At which strain along [001] under uniaxial stress does the mean nearest-neighbour distance of Ga2CuPS2 (I-4m2) reach 2.304 Å, within 0.001 Å? Calculations with PBEsol in Quantum ESPRESSO can answer this. Runs were possible at a fixed set of settings only. These were 0, +1.5, +3 and +4.5 %.

The first run is at 0 %. It gives 2.295 Å. It is known that stretching a crystal usually moves its atoms apart. With the value too low, the search turns to +1.5 %. The result there is 2.299 Å.

Draw a straight line through the last two points. It reaches the target near +3.4 %. At +3 %, the nearest option, the result is 2.304 Å. The target is reached, and the search ends after three runs.